Here the task is to tune the biaxial strain in the (010) plane until the strain normal to the plane of TiCl2F2 (Cmmm) is 0.104 %, within 0.020 %. The runs are done with CHGNet 0.3.0+D3(BJ) in the chgnet package. In this exercise, calculations are limited to -1, -0.5, +0.5 and +1 %.

We start at -0.5 % and get 0.060 %.

At this point the result is too low, and a crystal that is stretched in a plane usually gets thinner across it. The search therefore continues with -1 %, which yields 0.113 %.

The result is within the tolerance, and the search is finished after two runs.

For exactly 0.104 %, interpolating between the runs gives a setting of about -0.915 %.